## W2Mo2TeSe7 (P3m1) and the biaxial strain in the (0001) plane needed for a target minimum direct gap

At which biaxial strain in the (0001) plane does the minimum direct gap of W2Mo2TeSe7 (P3m1) reach 1.076 eV, within 0.020 eV? Calculations with PBE+D3(BJ) in VASP answer this. Each candidate setting must come from this list: 0, +1, +2 and +3 %.

A first calculation at +1 % yields 1.197 eV. That is too high, and one run does not show which way to go, so we try +3 %. It gives 0.970 eV. A linear estimate places the target around +2.1 %. We take the nearest setting, +2 %, and obtain 1.079 eV. This result lies close enough to the target of 1.076 eV, and the search ends after three runs.